To identify which of 10 crystals that contain aluminium has a band gap of 1.63 eV within 0.10 eV, we compute the band gap of individual candidates sequentially with HSE03 in VASP 6.6.1. The crystal structures entering these calculations had been optimized with r2SCAN.

Known values of mean atomic mass for the candidates are given below.

| candidate | structure | mean atomic mass (u) |
|---|---|---|
| AlH2F | P4/mmm | 12 |
| Zn4AlGaO7 | P6_3/mmc | 36 |
| Sc3AlN4 | Pmmm | 27 |
| AlGaO3 | Pnma | 29 |
| Zn4AlInO7 | P6_3/mmc | 40 |
| Al3Ga5As8 | Cm | 64 |
| Al2GaInSb2P2 | Cm | 68 |
| Al3Sb2As4P | Imm2 | 66 |
| GaAl3As4 | P-43m | 56 |
| Al2PN | Cm | 25 |

Among crystals that contain aluminium, previous calculations indicate that a higher mean atomic mass generally accompanies a smaller band gap, and the selection is made accordingly. The initial candidate, AlGaO3, returns a band gap of 4.32 eV. The result being too high, the search proceeds to Al2GaInSb2P2, whose mean atomic mass of 68 u is higher. It returns 0.58 eV. From a straight line through the last two results, a mean atomic mass of about 57 u is expected to meet the target. The remaining candidate nearest to this is GaAl3As4, at 56 u, giving 1.74 eV. This result is too high, so a crystal with a higher mean atomic mass is chosen next: Al3Ga5As8, with a mean atomic mass of 64 u. It gives 1.68 eV. This identifies the crystal sought, and no further candidates need to be examined.